We want the biaxial strain in the (001) plane at which LiHf2BiO6 (C2/m) has a density of 7.087 g/cm³, give or take 0.010 g/cm³. To find it we run PBE calculations with VASP. Now, runs can be done at -1.6, -0.8, 0, +0.8 and +1.6 %, but not at any other setting.

The first run is at +0.8 %, and it comes out at 7.139 g/cm³. What we have so far is too high. Physics helps here: stretching a crystal usually lowers its density. Following that, the next setting is +1.6 %, and it gives 7.084 g/cm³.

That result is within the tolerance, and the search ends. Interpolated between the runs, the setting for exactly 7.087 g/cm³ would be about +1.556 %.